### Selecting among crystals of four elements by minimum direct gap

This section looks for one among 10 crystals of four elements with a minimum direct gap of 0.985 eV, within 0.100 eV. Candidates are calculated one at a time with r2SCAN in the unnamed plane-wave code.

The following table collects known values. It lists the formation energy of each candidate, as found in earlier calculations.

| candidate | structure | formation energy (eV/atom) |
|---|---|---|
| Mg2Sb3AsO12 | Cmm2 | -1.873 |
| Sr2CaTi3O9 | P4/mmm | -3.433 |
| La2SbClF2 | P4mm | -3.005 |
| Ga3InAs2P2 | P3m1 | -0.414 |
| LiTa2AgSe6 | R3 | -0.709 |
| Ba2CaZr3O9 | P-3m1 | -3.529 |
| Ba2TiSiO6 | Fm-3m | -3.124 |
| Ba2ZrHfO6 | Fm-3m | -3.627 |
| Li2TaNbO6 | P4/mmm | -2.695 |
| Ca3HfAs2C | P-6m2 | -0.651 |

For crystals of four elements, a higher formation energy mostly goes with a smaller minimum direct gap. The search uses this as a guide.

The first candidate is Sr2CaTi3O9. Its minimum direct gap comes out as 2.683 eV.

The result is too high. The next candidate is Mg2Sb3AsO12, with a higher formation energy of -1.873 eV/atom. It gives 1.851 eV.

Since this is too high, LiTa2AgSe6 is chosen next. Its formation energy, -0.709 eV/atom, is higher. It gives 1.009 eV.

That matches the target. No further crystal needs to be checked.